### Finding the strain along [100] under uniaxial stress at which WO3 (Cmcm) reaches a given minimum direct gap

In this exercise we look for the strain along [100] under uniaxial stress at which WO3 (Cmcm) has a minimum direct gap of 3.16 eV, within 0.01 eV. The calculations are done with HSE06@PBE in GPAW 26.7.0. The crystal structures used here had been relaxed beforehand with another method, PBE. The setting cannot be varied freely here, because results can be obtained at -3, -2, -1 and 0 % and at no other values.

At -2 %, the starting point, the result is 3.12 eV. That lies too low, but with only one result we cannot yet tell which way to move. A second run at 0 % gives 3.20 eV. The straight line through the two latest runs meets the target at about -1.0 %. Taking the nearest available setting, -1 %, we find 3.15 eV. This falls within the tolerance, and with it the search ends after three runs in all.

To close the exercise, the table below summarizes each run in the sequence in which it was made.

```
strain (%)  minimum direct gap (eV)
-2                             3.12
0                              3.20
-1                             3.15
```